Looking for a bulk modulus of 235.8 GPa within 10.0 GPa among 15 crystals of space group R-3m, calculating one candidate at a time with PET-OMAD-S in UPET. For a start, here is the volume per atom of each candidate from earlier calculations.

| candidate | volume per atom (Å³) |
|---|---|
| B6Sb | 10.19 |
| TaMo2B6 | 8.77 |
| ZrTaGe2 | 18.57 |
| Mg4TlSb | 25.67 |
| Hf2AgN3 | 13.34 |
| TiMo3 | 15.25 |
| LiAlO2 | 8.04 |
| SrNiF6 | 12.07 |
| SiSn3S8 | 21.60 |
| Ca4Ag2PbBi | 26.56 |
| Li4AgCl5 | 17.10 |
| Co4CuPt3O8 | 9.93 |
| WMoB4 | 9.04 |
| KYTe2 | 34.17 |
| HfTiGe2 | 17.98 |

Among crystals of space group R-3m, a larger volume per atom mostly goes with a lower bulk modulus in earlier results. We use that to guide the choice.

Run 1 is Hf2AgN3, and the bulk modulus comes out as 186.6 GPa.

That falls short. Trying a smaller volume per atom with WMoB4 (9.04 Å³) gives 298.5 GPa.

Drawing a straight line through the two latest points suggests a volume per atom near 11.45 Å³. So next is SrNiF6 (12.07 Å³): 59.5 GPa.

Linear estimate: a volume per atom of about 9.83 Å³. The nearest remaining candidate is Co4CuPt3O8 at 9.93 Å³, which gives 240.7 GPa.

That matches 235.8 GPa within the tolerance, so this is our crystal.